Maximum atomic spin moment of BaMnSb2 (I4/mmm) as a function of biaxial strain in the (100) plane

The question considered here is at which biaxial strain in the (100) plane the maximum atomic spin moment of BaMnSb2 (I4/mmm) reaches 3.578 μB, to within 0.005 μB. It is answered by calculations with PBEsol in Quantum ESPRESSO 7.5. It should be understood that results can be obtained solely at -2.4, -1.2, 0, +1.2 and +2.4 %.

The first run, at -1.2 %, gives 3.611 μB.

As the result is too high and its dependence on the setting is not yet known, a second run is carried out at 0 %. The value obtained is 3.640 μB.

A straight line through the last two runs reaches the target at about -2.6 %. The nearest available setting is -2.4 %, which gives 3.579 μB.

This result agrees with the target of 3.578 μB within the tolerance, and the search ends after three runs.